## Screening films that contain arsenic by ionisation energy

We search 11 films that contain arsenic for one with an ionisation energy of 5.31 eV, within 0.02 eV. Each candidate is calculated in turn with PBE in the unnamed plane-wave code. From earlier calculations, the candidates have the following mean nearest-neighbour distances.

\begin{tabular}{lrrr}
\hline
candidate & crystal structure & film & mean nearest-neighbour distance (Å) \\
\hline
AlAs(10-10) & wurtzite & 13.9 Å & 2.4492 \\
AlGa2AsP2(11-20) & P3m1 & 3.9 Å & 2.3319 \\
Al2InAs3(010) & Imm2 & 18.7 Å & 2.4983 \\
AlInBiAs(11-20) & R3m & 11.2 Å & 2.5933 \\
CuAsS(010) & Pnma & 5.7 Å & 2.2141 \\
GaInAsP(010) & Cm & 6.2 Å & 2.4607 \\
Al3As2P(11-20) & P3m1 & 6.0 Å & 2.4086 \\
GaIn3As4(11-20) & R3m & 8.6 Å & 2.5888 \\
Al3SbAs2(11-20) & P3m1 & 10.3 Å & 2.4991 \\
Al2Ga3AsP4(11-20) & R3m & 7.9 Å & 2.3656 \\
Al2Ga2Sb3As(11-20) & R3m & 6.5 Å & 2.6057 \\
\hline
\end{tabular}

The choice is guided by a trend seen in earlier results for films that contain arsenic: a larger mean nearest-neighbour distance mostly means a lower ionisation energy.

Our first choice is Al2Ga3AsP4(11-20), with a result of 5.45 eV. Too high, so we pick a larger mean nearest-neighbour distance. For Al3As2P(11-20), with 2.4086 Å, we get 5.42 eV. From the last two results, a linear estimate suggests a mean nearest-neighbour distance of about 2.5663 Å. We take GaIn3As4(11-20), the nearest remaining crystal at 2.5888 Å, and get 4.93 eV. Linear estimation from the last two results points to a mean nearest-neighbour distance of about 2.4491 Å. Next is AlAs(10-10), closest at 2.4492 Å, giving 5.32 eV. This crystal meets the target of 5.31 eV, so the search stops after four runs.